This section locates, by SevenNet-l3i5 calculations in SevenNet, the biaxial strain in the (10-10) plane for which the mean nearest-neighbour distance of AlGaCu2O4 (P-3m1) equals 1.860 Å within 0.002 Å. Calculations are available only at -2.4, -1.6, -0.8 and 0 %.

We begin at 0 %, which gives 1.897 Å. It is known that stretching a crystal usually moves its atoms apart. As the result was too high, the search moved to −1.6 % and obtained 1.871 Å.

From the last two runs, a linear estimate puts the target at about −2.28 %. The closest available setting is −2.4 %, which gives 1.859 Å. The result meets the target of 1.860 Å within the tolerance, ending the search after three runs.

All runs are collected in the table below, in the order of execution.

```
strain (%)	mean nearest-neighbour distance (Å)
0	1.897
-1.6	1.871
-2.4	1.859
```